The question is which of 13 crystals that contain silicon has a minimum direct gap of 4.0 eV, within 0.2 eV. The minimum direct gap is calculated with HSE06@PBE in GPAW, one candidate at a time. The crystal structures used here had been relaxed beforehand with PBEsol.

For each candidate, the table gives the mean atomic mass, which is known in advance.

```
candidate          mean atomic mass (u)
MgSiSb2 (I-42d)                   73.98
Si7Sn (Cm)                        39.41
HfSiGeSnO8 (Imm2)                 43.83
ZrSi3O8 (P-4m2)                   25.29
In2Si2O7 (C2/m)                   36.16
SnSiO4 (C2/m)                     35.13
Mg2SiO4 (Pnma)                    20.10
Si2CN4 (P2_1/m)                   17.74
SiCO4 (P6_3)                      17.35
Si3SnC4 (P-43m)                   31.38
Y2SiGeO7 (C2/m)                   35.50
SiGe2PbO8 (P3m1)                  42.38
ZrSi2N4 (Pm)                      29.06
```

Among crystals that contain silicon, a higher mean atomic mass has generally gone together with a smaller minimum direct gap in earlier results, which helps to decide which candidate to try. Starting with Si3SnC4, the calculation gives 2.5 eV. That is too low, so a crystal with a lower mean atomic mass is chosen next: Si2CN4, whose mean atomic mass is 17.74 u. It gives 4.0 eV. This meets the target of 4.0 eV within the tolerance, so this crystal is the match, after two runs.